**Density of AlIn4Sb3P2 (Imm2) as a function of biaxial strain in the (001) plane**

For AlIn4Sb3P2 (Imm2), the biaxial strain in the (001) plane is sought that gives a density of 5.092 g/cm³, with a tolerance of 0.005 g/cm³. All runs use r2SCAN in VASP. Only the settings -1, -0.5, 0, +0.5 and +1 % are available for the calculations.

Run 1, at +1 %, gives 5.024 g/cm³.

At this stage the result is too low, and stretching a crystal usually lowers its density. Setting 0 % is therefore run next. It gives 5.070 g/cm³.

Drawing a straight line through the two latest results puts the target near −0.48 %, so the next run is at −0.5 %. It gives 5.093 g/cm³.

The result agrees with the target of 5.092 g/cm³ to within the tolerance, so the search is complete after three runs.